### Matching a wanted minimum direct gap among crystals that contain gallium

The question is which of 14 crystals that contain gallium has a minimum direct gap of 1.789 eV, within 0.070 eV. The minimum direct gap is calculated with AM05 in Quantum ESPRESSO, for one candidate at a time. Before these calculations, the structures were relaxed with PBEsol.

The mean atomic mass is already known for all candidates. It is given in the table below.

```
candidate          mean atomic mass (u)
Sc2AlGaN4 (Imm2)                     30
ScGa5N6 (Cm)                         40
YScGaN3 (Cm)                         41
MgGaInO4 (R3m)                       39
GaCuO2 (P6_3/mmc)                    41
Sc2Al3GaN6 (Cm)                      27
Sc2GaN3 (Immm)                       34
Ga2AsP (P-4m2)                       61
GaP (zinc blende)                    50
GaInO3 (C2/m)                        47
Ga3SbAsP (Cm)                        73
GaInB2N4 (P2/m)                      33
YAlGaN3 (Cm)                         38
Y2ScGaN4 (R3m)                       44
```

Earlier work on crystals that contain gallium gives a rule. A higher mean atomic mass mostly means a smaller minimum direct gap. The search follows this rule.

First, Ga2AsP is calculated. The result is 1.050 eV. This is too low. So the next candidate should have a lower mean atomic mass. It is GaP, with a mean atomic mass of 50 u. It gives 1.824 eV. This crystal is the one sought. The search took two runs.